The aim was to find the biaxial strain in the (0001) plane that brings the density of CaZrPd4Bi2 (R-3m) to 10.178 g/cm³, within a tolerance of 0.007 g/cm³, on the basis of PBEsol calculations carried out in VASP 6.6.1. Runs can be carried out only at 0, +0.5, +1 and +1.5 %, with no intermediate settings.

At +0.5 %, the initial run returns 10.230 g/cm³. So far the value is too high. It is known that stretching a crystal usually lowers its density, and the search therefore continues with +1 %, for which we obtain 10.180 g/cm³. This value is within the tolerance, so the search ends after two runs.